Calculations with MS0 in VASP, made for one candidate at a time, are used to identify which of 8 crystals that contain silver has a band gap of 0.51 eV, within 0.07 eV. For each candidate, the volume per atom is known from earlier calculations and is given here.

```
candidate           volume per atom (Å³)
AgPN2 (I-42d)                      10.98
AlAgSe2 (I-42d)                    24.55
GaAgTe2 (I-42d)                    30.03
InCd2AgSe4 (I-42m)                 28.52
Ag3PS4 (I-42m)                     21.76
TlAgHg2Te4 (I-42m)                 34.17
In2AgAsSe2 (I-4m2)                 28.31
AgGaS2 (I-42d)                     21.61
```

Among crystals that contain silver, a larger volume per atom has mostly gone with a smaller band gap in earlier results. The choice of candidate follows this. Calculation begins with AgGaS2, which gives 1.46 eV. Because the last result is too high, GaAgTe2 is chosen next for its larger volume per atom, 30.03 Å³. It yields 0.43 eV. A straight line through the last two results places the target at a volume per atom of about 29.38 Å³. Of the remaining candidates, InCd2AgSe4 comes closest (28.52 Å³), and it gives 0.54 eV. The result matches the target of 0.51 eV within the tolerance, so this is the crystal that was looked for.